Target uniaxial stress of ZrHfNi2Sn2 (R3m): search over the strain along [0001] under uniaxial stress

The strain along [0001] under uniaxial stress is varied until the uniaxial stress of ZrHfNi2Sn2 (R3m) lies within 0.40 GPa of −1.95 GPa. The uniaxial stress is obtained with LDA in GPAW 26.7.0. Only the settings -2, -1, +1 and +2 % are available for calculation.

Starting at +1 %, the result is 1.98 GPa. The last result was too high. The relevant physical fact is that more stretching needs more tensile stress. Accordingly, −2 % was chosen next. This run gave −4.19 GPa. A linear estimate from the last two runs places the target near −0.9 %. The run at −1 %, the nearest available setting, gives −2.06 GPa. The deviation from −1.95 GPa is within the tolerance. In total, the search took three runs.